# Finding the biaxial strain in the (001) plane that gives HfN (rock salt) a target Fermi velocity

The task is to find the biaxial strain in the (001) plane at which HfN (rock salt) has a Fermi velocity of 10.56 ×10⁵ m/s, to within 0.03 ×10⁵ m/s. The calculations use PBE in CP2K. Our choice is restricted to 0, +0.75, +1.5 and +2.25 %, because these are the only settings at which a run can be done.

The first run, at 0 %, gives 10.62 ×10⁵ m/s. The first run used a setting at one end of the range, and its value came out too high. That leaves only settings on one side, so the next run uses +0.75 %, which gives 10.49 ×10⁵ m/s. The settings 0 % and +0.75 % are neighbours, and 10.56 ×10⁵ m/s lies between their results. Since neither is close enough, we report 0 % as the nearest, with 10.62 ×10⁵ m/s. A straight line between the two results would give 10.56 ×10⁵ m/s at about +0.35 %.